Finding the share of Si replaced by Ge at which MoSi2 (P6_222) reaches a target lattice parameter a

The aim here is to find the share of Si replaced by Ge at which the lattice parameter a of MoSi2 (P6_222) equals 4.773 Å to within 0.010 Å. The calculations use PBEsol as implemented in GPAW 26.7.0. Calculations are available only at 0, 33.3, 50, 83.3 and 100 %.

At 0 %, the starting point, the value is 4.580 Å. A value that is too low at the extreme setting of the range leaves only one direction open. The search continued with 50 % and obtained 4.679 Å. A straight line through the last two runs reaches the target at about 97 %. The nearest available setting is 100 %, which gives 4.780 Å. With this result inside the tolerance, the search is complete.